At what biaxial strain in the (11-20) plane does MgO (wurtzite) have a minimum optical phonon frequency of 180.55 cm⁻¹, within 0.30 cm⁻¹? Calculations with MACE-MPA-0 in MACE answer this. Runs exist for -3, -1.5, 0, +1.5 and +3 % only.

The search begins at +1.5 %, with a result of 172.16 cm⁻¹. The result falls short of the target. To find the direction, a second run follows at 0 % and yields 179.69 cm⁻¹. The last step went the right way but not far enough, so the next run goes further, to -1.5 %. It gives 180.39 cm⁻¹. With that, the result lies within the tolerance, and the search stops after three runs.